Share of Hg replaced by Be needed for a given longitudinal speed of sound in HgTe (zinc blende)

Goal: find the share of Hg replaced by Be at which the longitudinal speed of sound of HgTe (zinc blende) reaches 2.8 km/s, within 0.1 km/s. Calculations with PBEsol in VASP. We can compute at 0, 25, 75 and 100 %, and at no setting in between.

The starting run, at 25 %, yields 3.0 km/s. Too high, and the direction is not yet known. Second run at 0 %: 2.8 km/s. The target is met within tolerance after two runs. No further runs.